Our target is an in-plane stress of 1.352 GPa for Ta3VO10 (Amm2), within 0.300 GPa. We vary the biaxial strain in the (001) plane and calculate each setting with PBEsol in the unnamed code. The answer has to come from a fixed set of settings, because runs are possible only at -1.6, -0.8, +0.8 and +1.6 %.

The first run, at -1.6 %, gives -2.778 GPa.
So far the result is too low. We know that more stretching needs more tensile stress. This points us to +0.8 %, and the run there gives 1.355 GPa.
We are now within the tolerance, so no further run is needed. The search takes two runs in total.